This section determines the biaxial strain in the (010) plane at which the density of Li2CdSnS4 (Pmn2_1) reaches 3.36 g/cm³, within 0.01 g/cm³. The question is answered by calculations with PBE in GPAW. For this purpose, computations are limited to the values -1.5, 0, +1.5 and +3 %.

A first calculation is carried out at 0 % and returns 3.31 g/cm³.

It is known that stretching a crystal usually lowers its density. As the value at this stage is too low, the search proceeds to -1.5 %, which gives 3.36 g/cm³.

With this result the target of 3.36 g/cm³ is met within the tolerance, and the search is complete.